The biaxial strain in the (111) plane at which the mean nearest-neighbour distance of GaAs (zinc blende) reaches 2.42 Å, within 0.01 Å, was determined by calculations with PBEsol in GPAW. The settings at which runs are possible are limited to -4.5, -3, -1.5 and 0 %.

The search was started at 0 %, where 2.46 Å was obtained.

The run so far gave a value that is too high, and stretching a crystal usually moves its atoms apart. This points towards -3 %, which was run next and gave 2.42 Å.

The target is met at -3 %, where 2.42 Å was obtained. Two runs were needed in all.